Here we have 8 crystals of two elements. We want one whose elastic constant C12 is 54.38 GPa, give or take 3.00 GPa. The runs use PBEsol+D3 in GPAW 26.7.0, one candidate at a time.

The volume per atom of every candidate is known from earlier calculations. Here they are.

| candidate | volume per atom (Å³) |
|---|---|
| ZnO (zinc blende) | 11.66 |
| GeC (zinc blende) | 11.92 |
| BaS (rock salt) | 31.44 |
| BeSe (zinc blende) | 16.65 |
| GaP (zinc blende) | 20.31 |
| SnC (zinc blende) | 15.71 |
| GaAs (zinc blende) | 22.64 |
| SiC (zinc blende) | 10.32 |

Among crystals of two elements, a larger volume per atom mostly goes with a lower elastic constant C12. Earlier results show this. It guides our choice.

1. We start with ZnO. The result is 135.02 GPa.
2. The result is too high. A crystal with a larger volume per atom should help. We choose GaAs, at 22.64 Å³, and get 55.26 GPa.

This is the crystal we want. It took two runs to find it.